We search 9 crystals of space group R3m for one with a band gap of 0.83 eV, within 0.03 eV, and calculate the band gap with PBE+rVV10L in VASP for one candidate at a time. All structures have already been relaxed with PBE+D3(BJ), and we use them as they are.

The table below lists the mean atomic mass of each candidate, which is already known.

```
candidate  mean atomic mass (u)
InS                          73
WTeSe                       130
MoTeSe                      101
YAgI2F2                      81
ZrCl2                        54
GaInTeSe2                    94
Hg2BrN                      124
InSe                         97
InTe                        121
```

Among crystals of space group R3m, a higher mean atomic mass mostly goes with a smaller band gap, according to earlier results. The search uses this to pick candidates.

The first candidate is InSe, and its band gap comes out at 0.28 eV. The result is too low, so we move to a crystal with a lower mean atomic mass: ZrCl2, with 54 u. It gives 0.82 eV. The result identifies this crystal as the one sought, which completes the search.